The task is to pick from 9 crystals that contain magnesium the one whose static permittivity is 7.23, to within 0.30. Each candidate in turn is calculated with PBE+D3(BJ), using VASP 6.6.1. We already know the minimum direct gaps from earlier calculations. They are:

```
candidate	structure	minimum direct gap (eV)
MgZnCl4	C2/m	4.54
Mg2CdCl6	C2/m	4.17
MgZnO2	Pmma	2.40
CaMgCl4	P2/m	4.98
MgCl2	Pmma	4.36
MgI2	CdI2 type	3.76
CaMg2Cl6	C2/m	5.10
MgSnS2	I4mm	1.31
MgF2	CdI2 type	6.80
```

Earlier results for crystals that contain magnesium link the two properties: a larger minimum direct gap usually means a lower static permittivity. We use this to choose.

1. Starting with MgSnS2, we obtain 74.45.
2. That is too high. So we take a crystal with a larger minimum direct gap: CaMg2Cl6, at 5.10 eV. It gives 5.60.
3. The last two results, joined by a straight line, point to a minimum direct gap of about 5.01 eV. Nearest among the remaining crystals is CaMgCl4, with 4.98 eV. Its result is 5.69.
4. This lies below the target. We move to a smaller minimum direct gap and pick MgZnCl4 (4.54 eV). It gives 7.31.

This is the crystal we looked for.